Which share of Se replaced by Te puts the lattice parameter a of Nb2Se3S (single layer) at 3.50 Å, within 0.01 Å? Calculations with PET-OMAD-S in UPET settle it. Runs are only available at 0, 33.3, 66.7, 83.3 and 100 %.

I started at 33.3 % and got 3.43 Å. That is too low, and one run doesn't tell which way to go, so I tried 0 %: 3.39 Å. That made it worse, so the next run is at 66.7 % on the other side, giving 3.46 Å. Correct direction, too small a step. Next run at 100 %: 3.54 Å. A linear estimate from the last two runs points to about 83 %, so I ran the nearest setting, 83.3 %: 3.50 Å. This is within the tolerance, and the search is done.

For reference, here are all the runs in the order they were made.

| share replaced (%) | a (Å) |
|---|---|
| 33.3 | 3.43 |
| 0 | 3.39 |
| 66.7 | 3.46 |
| 100 | 3.54 |
| 83.3 | 3.50 |